My question here is simple: what biaxial strain in the (001) plane brings the strain normal to the plane of TiWO5 (Pmn2_1) to 1.365 %, give or take 0.100 %? To find out, I ran PBE calculations in the unnamed code. The settings available to me were limited to -1.6, -0.8, +0.8 and +1.6 %.

The first calculation, at +1.6 %, comes out at −1.253 %.

So far the value was too low. It is well established that a crystal that is stretched in a plane usually gets thinner across it, so the next setting to try was −0.8 %, and it gave 0.679 %.

Fitting a straight line to the last two runs points to about −1.65 %. The nearest setting, −1.6 %, gives 1.400 %.

This falls within the tolerance, and I stopped there.